### Crystals that contain gold: selection by Debye temperature

Candidates are drawn from 12 crystals that contain gold, and for each in turn the Debye temperature is calculated with SevenNet-l3i5 in SevenNet. The aim is a value of 339.26 K, within 5.00 K.

The known mean atomic masses of the candidates are as follows.

| candidate | mean atomic mass (u) |
|---|---|
| Cs2AuF4 (I4/mmm) | 77.0 |
| NiCu2AuSn4 (P3m1) | 107.2 |
| Ag2Au7 (P-31m) | 177.2 |
| TiCoAuMo (P4mm) | 99.9 |
| Ca2AuO3 (C2/m) | 54.2 |
| CuAu5Sn6 (P-3m1) | 146.7 |
| InCuAu2 (P3m1) | 143.1 |
| InAg3Au (R3m) | 127.1 |
| Au3Pt (Cu3Au type) | 196.5 |
| LaAuPb (P6_3mc) | 181.0 |
| LaAlAu (P6_3/mmc) | 121.0 |
| Li2Zn2AgAu (P-6m2) | 74.9 |

The choice is guided by earlier results for crystals that contain gold, in which a higher mean atomic mass is mostly accompanied by a lower Debye temperature. The first candidate is Au3Pt, with a Debye temperature of 161.72 K. The result falls short of the target. The next candidate is therefore Li2Zn2AgAu, whose mean atomic mass is lower at 74.9 u, and it yields 166.36 K. The value lies below the target, so Ca2AuO3, whose mean atomic mass of 54.2 u is lower, is calculated next, giving 336.32 K. That result is within the tolerance, and this crystal is therefore the one sought.